Finding the share of Si replaced by Ge that gives MnSi (P2_13) a chosen maximum instantaneous d-shell moment

For MnSi (P2_13), which share of Si replaced by Ge gives a maximum instantaneous d-shell moment of 2.123 μB, within 0.020 μB? We answer this with calculations in w2dynamics, using PBEsol+DMFT. All structures had first been relaxed with PBEsol, and the calculations were then done on them. The calculations assume a paramagnet at 600 K. A run may be requested at 0, 25, 50, 75 and 100 %, but not at any other setting.

Starting at 0 %, we obtain 1.946 μB. With the first run already at an end of the range and its value too low, there was just one direction left to go. Moving that way to 50 % gave 2.067 μB. A linear estimate from the last two runs puts the target at roughly 73 %. We therefore run at 75 %, the closest available setting, and obtain 2.117 μB. Since this is close enough to 2.123 μB, the search ends at this point.

All of the runs set out above are collected in the following table, in the order in which they were made.

```
share replaced (%)  max. instantaneous moment of a d shell (μB)
0                                                         1.946
50                                                        2.067
75                                                        2.117
```